Finding the number of layers that gives CdBr2 (R-3m) a chosen minimum direct gap

The question here is at which number of layers the minimum direct gap of CdBr2 (R-3m) reaches 3.4 eV, within 0.1 eV. I answered it with PBEsol+D3 calculations in PySCF. These calculations start from structures that had already been relaxed with r2SCAN+D3(BJ). The calculations can only be done at 1, 2, 3 and 5 layers.

I started at 5 layers. This gives 2.8 eV. The first result, taken at the outermost setting, was under the target. The search can only move one way from there, so 3 layers followed, giving 2.9 eV. The result is closer to the target, but not close enough. I continued in the same direction to 2 layers. There the result is 3.0 eV. The direction of the last step was correct. It was just too small. A run further on, at 1 layer, gives 3.3 eV. The result matches 3.4 eV within the tolerance. So the search stops after four runs.

The table below lists all runs described above, in the order they were made.

<table>
<tr><th>layers</th><th>minimum direct gap (eV)</th></tr>
<tr><td>5</td><td>2.8</td></tr>
<tr><td>3</td><td>2.9</td></tr>
<tr><td>2</td><td>3.0</td></tr>
<tr><td>1</td><td>3.3</td></tr>
</table>